Using PET-OMat-S in UPET 0.3.1, we calculate the substitution energy of one candidate at a time, looking among 17 silver-doped crystals for one that gives 1.27 eV within 0.10 eV. Here is the distance to the site's neighbours for each candidate, as found in earlier calculations.

```
candidate,crystal structure,defect,mean distance to neighbours (Å)
Mg2Ge,antifluorite,"Ag-doped, cell of 48 atoms",2.853
ZnCuS2,P3m1,"Ag-doped, +2% biaxial strain in the (0001) plane, cell of 36 atoms",2.485
MgZnO2,P3m1,"Ag-doped, cell of 36 atoms",2.264
ThPd,Pnma,"Ag-doped, cell of 32 atoms",3.107
TiVSiGe,Pmm2,"Ag-doped, cell of 32 atoms",2.827
MgHfB4,Pmmm,"Ag-doped, cell of 24 atoms",2.559
LiBi,P4/mmm,"Ag-doped, cell of 32 atoms",3.149
SrZrGa4Pd4,P4mm,"Ag-doped, cell of 30 atoms",2.688
ZnBeO2,I-42d,"Ag-doped, cell of 40 atoms",2.226
ZrCd2,cubic Laves,"Ag-doped, cell of 24 atoms",2.799
Ge2Sn4Te5Se,P3m1,"Ag-doped, cell of 36 atoms",3.130
MgCdSn2P4,I-4,"Ag-doped, cell of 32 atoms",2.507
Zr3Au,Pm-3n,"Ag-doped, cell of 32 atoms",3.109
Zn3CdSO3,Pm,"Ag-doped, +1.5% biaxial strain in the (001) plane, cell of 32 atoms",2.388
CoSi2,fluorite,"Ag-doped, cell of 24 atoms",2.515
Fe2CoNi2,I4/mmm,"Ag-doped, cell of 25 atoms",2.602
MgCdSeS,P3m1,"Ag-doped, cell of 36 atoms",2.605
```

Earlier results for silver-doped crystals show that those with a larger distance to the site's neighbours mostly have a lower substitution energy. We can use this to guide our choice. Starting with Ag-doped Mg2Ge, we get a substitution energy of 0.48 eV. The result is below the target. Following the rule of thumb, we move to a smaller distance to the site's neighbours and choose Ag-doped SrZrGa4Pd4 (2.688 Å), which gives 1.14 eV. A linear estimate from the last two results suggests a distance to the site's neighbours of about 2.655 Å. Among the crystals still left, Ag-doped MgCdSeS is nearest, at 2.605 Å. Its result is 1.37 eV. We are now close enough to the target of 1.27 eV, and this crystal is the one we wanted.